Using LDA in CP2K, we look for the pressure at which CaTe (rock salt) has a density of 4.66 g/cm³, give or take 0.01 g/cm³. The settings we can compute are limited to 0, 0.5, 1 and 1.5 GPa.

The first run, at 0 GPa, gives 4.61 g/cm³. The value so far is too low. Since pressure raises the density, the next setting to try is 0.5 GPa, which gave 4.66 g/cm³. That is within the tolerance, so the search stops here.